At which share of Pt replaced by Ni does the lattice parameter c of PtRh (R-3m) reach 13.3310 Å, within 0.0090 Å? This is answered with SevenNet-0 calculations in SevenNet. Runs are available only at 0, 6.25, 12.5 and 25 %.

Run 1 at 6.25 % yields 13.4490 Å. The result exceeds the target, but one point does not fix the direction. Second run at 12.5 %: 13.3786 Å. The value moved toward the target without reaching it, so the next run goes further, to 25 %. It gives 13.3282 Å. The target is 13.3310 Å, and this result is within tolerance. The search ends after three runs.